Of 11 crystals that contain gallium, the one whose band gap equals 0.66 eV to within 0.10 eV is to be identified. Calculations are done singly, with PBEsol using CP2K. The structures used here are those obtained from a relaxation with r2SCAN. The following table gives the known mean atomic mass of each candidate.

```
candidate          mean atomic mass (u)
Sc2AlGaO6 (R3)                    28.26
Ga7Pd3 (Im-3m)                    80.73
GaNi9Ge2 (P-3m1)                  61.93
KGaTeO (Pmm2)                     63.10
GaPbBO4 (Pnma)                    50.25
Ga2In3As3P2 (R3m)                 77.06
AlGaIn3P5 (R3m)                   59.60
ScGaGe (P6_3/mmc)                 62.44
Al2Ga2SiO8 (C2/m)                 26.88
AlGa3SbAs3 (Amm2)                 72.83
AlGa2In2P5 (R3m)                  55.09
```

Earlier results for crystals that contain gallium show that those with a higher mean atomic mass mostly have a smaller band gap. This trend guides the choice of candidates here.

Starting with Sc2AlGaO6, the result was 4.29 eV. The value lies above the target. The next calculation was for KGaTeO, which has a higher mean atomic mass (63.10 u), and the result was 0.00 eV. Drawing a straight line through the previous two results pointed to a mean atomic mass of about 57.74 u. Among those left, AlGaIn3P5 (59.60 u) was closest. Its result was 0.71 eV. The result matches the target of 0.66 eV, so this is the crystal that was looked for. The search took three runs.